Finding the pressure at which Al2Cu (I4/mcm) reaches a given lattice parameter c

The task is to find the pressure for which the lattice parameter c of Al2Cu (I4/mcm) equals 4.8642 Å, allowing 0.0040 Å. Runs are done with EAM in LAMMPS. Possible settings for the runs: 0, 3, 6 and 9 GPa only.

Starting at 0 GPa gives 4.9143 Å. As the value is too high and pressure usually shortens the lattice parameters, the search moves to 3 GPa. This gives 4.8871 Å. Drawing a straight line through the last two points puts the target near 5.5 GPa. The closest setting on offer is 6 GPa. Result: 4.8633 Å. That meets the target of 4.8642 Å within tolerance. No further runs needed.